Biaxial strain in the (100) plane as a means of setting the volume per atom of Sr2ZrNbO6 (I4/m)

At which biaxial strain in the (100) plane does the volume per atom of Sr2ZrNbO6 (I4/m) come to 13.55 Å³, to within 0.04 Å³? Calculations with PBE in Quantum ESPRESSO 7.5 are used to answer this. Calculations are available only at the following settings: -2.4, -1.2, 0, +1.2 and +2.4 %.

The initial setting is 0 %, and the corresponding result is 13.76 Å³.
So far the result is too high. It is known that stretching a crystal usually gives it more volume. The search therefore moves to -1.2 %, which yields 13.57 Å³.
This value meets the target of 13.55 Å³ within the tolerance, which concludes the search.